Aim of these runs: find the biaxial strain in its plane at which the maximum zone-centre phonon frequency without LO shift of CdH2O2 (single layer) comes to 3661 cm⁻¹ within 1 cm⁻¹. Method: PBEsol, program: SIESTA. My calculations are restricted to -2, -1, 0, +1 and +2 %, so the answer has to come from those runs.

At −1 % the first run gives 3667 cm⁻¹. The value is above the target, but one point is not enough to know which way to go. At 0 % I get 3661 cm⁻¹. The result matches the target of 3661 cm⁻¹ closely enough, so I end the search.